The aim here is to find the biaxial strain in the (11-20) plane at which Li2ZnCdF6 (R3) has a mean nearest-neighbour distance of 1.9913 Å, give or take 0.0004 Å, using calculations with vdW-DF2 in SIESTA. The calculations can only be run at a fixed set of settings, however: -1.5, -1, -0.5 and 0 %.

At -0.5 %, the starting point, the result is 1.9949 Å.

So far the value is too high. Since stretching a crystal usually moves its atoms apart, the next setting to try is -1.5 %, which gives 1.9878 Å.

A straight line through the last two runs reaches the target at about -1.01 %. The nearest available setting is -1 %, which gives 1.9914 Å.

This falls within the tolerance of the target, and the search ends after three runs.